### Selecting from crystals that contain fluorine by mean nearest-neighbour distance

Which of 10 crystals that contain fluorine has a mean nearest-neighbour distance of 2.210 Å, within 0.030 Å? The mean nearest-neighbour distance is calculated with PET-MAD-S 1.6 in UPET, one candidate at a time. Listed below: the known mean atomic mass of all candidates.

```json
[
  {"candidate": "NaSnBr2F (P4/mmm)", "mean atomic mass (u)": 64},
  {"candidate": "Ag4AsF (R-3m)", "mean atomic mass (u)": 88},
  {"candidate": "CuSbF4 (Cmmm)", "mean atomic mass (u)": 44},
  {"candidate": "YH2F (P4/mmm)", "mean atomic mass (u)": 27},
  {"candidate": "SrBPF10 (P-62m)", "mean atomic mass (u)": 25},
  {"candidate": "Cs2AuF4 (I4/mmm)", "mean atomic mass (u)": 77},
  {"candidate": "CsAgClF (P4/mmm)", "mean atomic mass (u)": 74},
  {"candidate": "RbZnF3 (cubic perovskite)", "mean atomic mass (u)": 42},
  {"candidate": "BaPbCl2F2 (R-3m)", "mean atomic mass (u)": 76},
  {"candidate": "La2SbClF2 (P4mm)", "mean atomic mass (u)": 79}
]
```

Among crystals that contain fluorine, earlier results show that a higher mean atomic mass mostly goes with a larger mean nearest-neighbour distance, and the choice follows this. Starting with BaPbCl2F2 gives 2.827 Å. That is too high, so a crystal with a lower mean atomic mass is next: RbZnF3, whose mean atomic mass is 42 u. It gives 2.222 Å. The search ends here, after two runs: this crystal meets the target, 2.210 Å.